At what pressure does the Fermi velocity of TiAl (P4/mmm) reach 3.87 ×10⁵ m/s, to within 0.01 ×10⁵ m/s? This is answered with a series of PBEsol calculations in the unnamed code. Runs are possible at 0, 5, 10, 15 and 20 GPa and at no other setting.

We start at 0 GPa, which gives 3.74 ×10⁵ m/s.

With the first run at the limit of the range giving too low a value, the remaining settings all lie on one side of it. Of these, 10 GPa is taken next. The result is 3.88 ×10⁵ m/s.

That is within the tolerance of the target value, and no further runs are needed.